There are 10 vanadium-doped crystals to choose from. The aim is a change in volume per atom of -3.856 %, within 0.200 %. Candidates are calculated one after the other with CHGNet 0.3.0+D3(BJ) in the chgnet package.

The distance to the site's neighbours of every candidate is known from earlier calculations. It is shown below.

| candidate | crystal structure | defect | mean distance to neighbours (Å) |
|---|---|---|---|
| WMoSe3S | P3m1 | V-doped, cell of 24 atoms | 2.4854 |
| WMoTeSe3 | P3m1 | V-doped, cell of 24 atoms | 2.5211 |
| MgZn2HgTe4 | P-4m2 | V-doped, cell of 32 atoms | 2.5584 |
| ZrTi2S6 | P-3m1 | V-doped, cell of 36 atoms | 2.3971 |
| WMo3Se3S5 | Pm | V-doped, cell of 24 atoms | 2.3944 |
| Zr2HfTiO8 | I-42m | V-doped, cell of 60 atoms | 2.1678 |
| MgHfTiO5 | Amm2 | V-doped, cell of 48 atoms | 1.9986 |
| ZrSe2 | CdI2 type | V-doped, cell of 27 atoms | 2.5697 |
| ZrHfSi2O8 | Cm | V-doped, cell of 36 atoms | 1.9575 |
| BaSi6N8O | Imm2 | V-doped, cell of 32 atoms | 1.7986 |

Earlier results for vanadium-doped crystals help here. In them, distance to the site's neighbours and change in volume per atom mostly move in opposite directions. The choice of candidate follows from this.

1. First, V-doped WMo3Se3S5 is calculated. Its change in volume per atom is -0.999 %.
2. The value is too high. We therefore choose a crystal with a larger distance to the site's neighbours. That crystal is V-doped ZrSe2, with 2.5697 Å. It gives -3.820 %.

The value meets the target of -3.856 %. The search ends with this crystal.